The search concerns 15 crystals that contain niobium. The aim is to find one with a formation energy of −1.8913 eV/atom ± 0.1000 eV/atom, calculating the candidates one at a time with r2SCAN+D3(BJ) in the unnamed code. Values of the mean nearest-neighbour distance from earlier calculations are given below for all candidates.

\begin{tabular}{lr}
\hline
candidate & mean nearest-neighbour distance (Å) \\
\hline
NbSO (Pm) & 2.178 \\
Nb2Te3Se (P3m1) & 2.731 \\
NbTeS (R3m) & 2.582 \\
NbF5 (I4/m) & 1.890 \\
NbGaRhRu (P4mm) & 2.612 \\
TaNbW2S8 (Cm) & 2.418 \\
NbWTe2S2 (P-6m2) & 2.602 \\
ZrHfNbVO8 (I-4) & 1.951 \\
ZrNb3S8 (P-3m1) & 2.485 \\
Nb2SeS3Br4 (Cm) & 2.426 \\
HfTaNbC3 (Imm2) & 2.241 \\
NbAlRhRu (P4mm) & 2.604 \\
Nb3ReSe8 (Cm) & 2.556 \\
Zr3TiNb2N6 (C2/m) & 2.188 \\
NbTeSe (P-3m1) & 2.682 \\
\hline
\end{tabular}

Earlier results for crystals that contain niobium show that those with a larger mean nearest-neighbour distance mostly have a higher formation energy. This guides the choice. Starting with Zr3TiNb2N6, the result is −1.7178 eV/atom. The result exceeds the target. The next candidate should have a smaller mean nearest-neighbour distance, and NbSO, at 2.178 Å, is chosen. It yields −1.8387 eV/atom. NbSO meets the target with −1.8387 eV/atom.